Which of these 13 crystals of space group P4/nmm that contain oxygen has a minimum direct gap of 2.5 eV, to within 0.1 eV? We find out by calculating candidates one after another with PBEsol in the unnamed plane-wave code. Earlier calculations give the following formation energy for each candidate.

<table>
<tr><th>candidate</th><th>formation energy (eV/atom)</th></tr>
<tr><td>LaBiTe2O</td><td>-1.56</td></tr>
<tr><td>KLaHfO4</td><td>-3.13</td></tr>
<tr><td>WMoO6</td><td>-2.08</td></tr>
<tr><td>KLaTiO4</td><td>-3.07</td></tr>
<tr><td>BaSrZrHfO6</td><td>-3.37</td></tr>
<tr><td>KLaZrO4</td><td>-3.10</td></tr>
<tr><td>WO3</td><td>-2.20</td></tr>
<tr><td>ZrSO</td><td>-2.63</td></tr>
<tr><td>LaOF</td><td>-3.89</td></tr>
<tr><td>ThSeO</td><td>-2.98</td></tr>
<tr><td>LaZnPO</td><td>-1.92</td></tr>
<tr><td>BaSrHfTiO6</td><td>-3.30</td></tr>
<tr><td>BaSrHfSnO6</td><td>-2.85</td></tr>
</table>

The choice is guided by earlier results for crystals of space group P4/nmm that contain oxygen, where a higher formation energy usually came with a smaller minimum direct gap.

We start with WMoO6. Its minimum direct gap is 0.2 eV. We fell short, so the next pick has a lower formation energy. That is KLaZrO4, with -3.10 eV/atom, giving 3.5 eV. The straight line through the two most recent results hits the target at about -2.79 eV/atom in formation energy. Nearest remaining is BaSrHfSnO6, at -2.85 eV/atom, giving 2.6 eV. That matches the target of 2.5 eV, and the search ends with this crystal.